Among 11 crystals of four elements, which has an effective hole mass of 1.8 mₑ, within 0.1 mₑ? To find out, we calculated the effective hole mass of one candidate at a time with PBEsol in VASP. The following table lists the minimum direct gap of each candidate, taken from earlier calculations.

| candidate | structure | minimum direct gap (eV) |
|---|---|---|
| Zn5PbSe3S3 | Cm | 1.497 |
| CdSnTeSe | R3m | 0.785 |
| AlIn5As3P3 | P3m1 | 0.300 |
| Cd4SiSnO8 | I-4 | 0.964 |
| ScAgSeS | R3m | 1.376 |
| ZnCdGe2O6 | R3 | 2.041 |
| La2CuAuSe4 | Pma2 | 0.960 |
| Ga5SbAs2P2 | Imm2 | 0.433 |
| Ga2AgAuS4 | P222_1 | 0.388 |
| Zn2HgSe2S | Imm2 | 0.370 |
| InNi2PO6 | R3 | 1.043 |

Earlier results for crystals of four elements show that those with a larger minimum direct gap mostly have a larger effective hole mass. We use this to guide the choice of candidates.

The first candidate is ScAgSeS, whose effective hole mass comes out as 0.3 mₑ. The value lies below the target. A crystal with a larger minimum direct gap is therefore next: ZnCdGe2O6, whose minimum direct gap is 2.041 eV. It gives 1.9 mₑ. This crystal is the one we were looking for, and the search ends here.